We search 11 crystals of space group P-6m2 for a Fermi velocity of 2.919 ×10⁵ m/s, with a tolerance of 0.090 ×10⁵ m/s, calculating one candidate at a time with r2SCAN in VASP. Each crystal structure was first relaxed with PBE, and the calculations were then performed on the relaxed structures. The table below lists the mean atomic mass of each candidate, which is already known.

| candidate | mean atomic mass (u) |
|---|---|
| HfTiN2 | 63.59 |
| TiNbN2 | 42.20 |
| ZrNbN2 | 53.04 |
| Mn2CdSb | 86.01 |
| Mn2BiSb | 110.15 |
| MgCuO2 | 29.96 |
| GdGaGe | 99.87 |
| TiWSi2 | 71.97 |
| W2CO | 98.92 |
| AlGaSbN | 58.12 |
| HfNbN2 | 74.85 |

Among crystals of space group P-6m2, a higher mean atomic mass has mostly gone with a higher Fermi velocity in earlier results. This helps us decide which candidate to try.

We start with HfTiN2. Its Fermi velocity is calculated to be 5.117 ×10⁵ m/s.

This is too high, so the next candidate should have a lower mean atomic mass: MgCuO2, with 29.96 u. It gives 2.936 ×10⁵ m/s.

As this falls within the tolerance, the search ends with this crystal, after two runs in total.